For Ta2Ni (I4/mcm), the share of Ni replaced by Pt is sought at which the lattice parameter a equals 6.27 Å, within 0.01 Å. Calculations with PET-OMat-S, carried out in UPET 0.3.1, provide the answer. Calculations can be performed only at the following settings: 0, 25, 50, 75 and 100 %.

The search begins at 75 %, where the value obtained is 6.36 Å. This is too high. Since a single run does not show in which direction to proceed, a second run is made at 100 %. It gives 6.41 Å.

A straight line through the last two runs reaches the target at about 30 %. The nearest available setting is 25 %, which gives 6.27 Å. This result agrees with the target of 6.27 Å within the tolerance, and the search ends after three runs.